A target defect formation energy among aluminium vacancies

Which of 11 aluminium vacancies has a defect formation energy of 9.50 eV, within 0.50 eV? To answer this, SevenNet-l3i5 calculations are run in SevenNet 0.13.0 on one candidate after another.

Earlier calculations provide the outward shift of the neighbours of each candidate, and the table below summarises them.

<table>
<tr><th>candidate</th><th>crystal structure</th><th>defect</th><th>mean outward shift of neighbours (Å)</th></tr>
<tr><td>Al3Ga3As5N</td><td>Pmm2</td><td>Al vacancy (site 3 of 3), cell of 23 atoms</td><td>-0.308</td></tr>
<tr><td>NaLiAl2Se4</td><td>C222_1</td><td>Al vacancy (site 1 of 2), cell of 31 atoms</td><td>-0.190</td></tr>
<tr><td>Al2Ga3As5</td><td>R3m</td><td>Al vacancy (site 2 of 2), cell of 39 atoms</td><td>-0.257</td></tr>
<tr><td>Al4SiO8</td><td>C2/m</td><td>Al vacancy (4-fold site), cell of 25 atoms</td><td>0.144</td></tr>
<tr><td>GaAl3N4</td><td>P-42m</td><td>Al vacancy (site 1 of 2), −3% biaxial strain in the (001) plane, cell of 31 atoms</td><td>0.172</td></tr>
<tr><td>Al6NiRu</td><td>P-6m2</td><td>Al vacancy (next to 3 Ru), cell of 31 atoms</td><td>0.043</td></tr>
<tr><td>AlAs</td><td>NiAs type</td><td>Al vacancy, cell of 71 atoms</td><td>0.056</td></tr>
<tr><td>Al2Ga2SiO8</td><td>C2/m</td><td>Al vacancy, cell of 25 atoms</td><td>0.172</td></tr>
<tr><td>TiTaAl4</td><td>Amm2</td><td>Al vacancy (site 4 of 4), cell of 35 atoms</td><td>-0.028</td></tr>
<tr><td>TaAlO4</td><td>C2/m</td><td>Al vacancy, cell of 35 atoms</td><td>0.148</td></tr>
<tr><td>ScAl2</td><td>cubic Laves</td><td>Al vacancy, cell of 23 atoms</td><td>-0.094</td></tr>
</table>

Among aluminium vacancies, earlier results show that those with a larger outward shift of the neighbours mostly also have a higher defect formation energy. This trend guided the choice of candidates.

For the Al vacancy in Al2Ga3As5, the first candidate, the defect formation energy is 2.47 eV.

Since the result lies below the target, the next candidate should have a larger outward shift of the neighbours. This is the Al vacancy in TiTaAl4, with -0.028 Å, and its calculation gives 2.09 eV.

The calculation for the Al vacancy in TiTaAl4 departs from the expected trend and moves away from the target. This indicates that other factors besides the outward shift of the neighbours play a part. The search continues with the remaining candidates. Since the result lies below the target, the next candidate should have a larger outward shift of the neighbours. This is the Al vacancy in GaAl3N4, with 0.172 Å, and its calculation gives 9.28 eV.

This value meets the target within the tolerance, so this crystal is the one being looked for.